We have been determining, by calculation with PBE in VASP, which biaxial strain in the (010) plane gives FeCoB2 (Pmn2_1) a mean nearest-neighbour distance of 1.9440 Å to within 0.0008 Å. The set of settings we were able to run comprises -1.5, -1, -0.5 and 0 % and nothing else.

At 0 %, the first calculation returned 1.9602 Å. Since stretching a crystal usually moves its atoms apart, and the value found so far was too high, the search shifted to -1 %, where the result was 1.9505 Å. A straight line through the last two runs reaches the target at about -1.67 %. The nearest available setting is -1.5 %, and the run there gave 1.9440 Å. That is close enough to the target of 1.9440 Å, and no further runs were needed.

All of the runs described above appear in the next table, listed in the sequence in which they were made.

| strain (%) | mean nearest-neighbour distance (Å) |
|---|---|
| 0 | 1.9602 |
| -1 | 1.9505 |
| -1.5 | 1.9440 |